Runs with PBE in GPAW were carried out on Si7Ge (Cmm2) to find the pressure that gives a lattice parameter b of 9.44 Å, within 0.01 Å. Only the settings 0, 1.5, 3 and 4.5 GPa are available for the runs.

A first run was made at 0 GPa, giving 9.50 Å.

The result so far is too high. Given that pressure usually shortens the lattice parameters, the appropriate next setting is 3 GPa, and the value obtained with it is 9.38 Å.

A straight line through the last two runs reaches the target at about 1.5 GPa. The nearest available setting, 1.5 GPa, was run next and gave 9.44 Å.

A value of 9.44 Å, obtained at 1.5 GPa, meets the target of 9.44 Å, so no further runs were needed after three runs.